Selecting from crystals of space group I-4 by band gap

Among 8 crystals of space group I-4, which has a band gap of 1.204 eV, within 0.200 eV? To find out, we calculated the band gap of one candidate at a time with WC in GPAW. Earlier calculations give the volume per atom of every candidate. These values are collected in the table below.

| candidate | volume per atom (Å³) |
|---|---|
| GaPO4 | 15.27 |
| Al4Sb2AsP | 25.09 |
| AlCu2BSe4 | 18.98 |
| InCu2BSe4 | 20.24 |
| GaInCdSiAs4 | 24.57 |
| TlCu2BSe4 | 20.69 |
| BPO4 | 10.74 |
| GaCu2BSe4 | 19.11 |

Among crystals of space group I-4, a larger volume per atom mostly goes with a smaller band gap, according to earlier results. This guides which candidate to try next.

1. We started with GaCu2BSe4, which gives 0.861 eV.
2. Since the result is too low, we moved to a smaller volume per atom and calculated GaPO4 (15.27 Å³), obtaining 4.529 eV.
3. A straight line through the last two results puts the target at a volume per atom of about 18.75 Å³. Of the candidates left, AlCu2BSe4 comes nearest (18.98 Å³), and it gives 1.345 eV.

This crystal satisfies the target of 1.204 eV, which ends the search.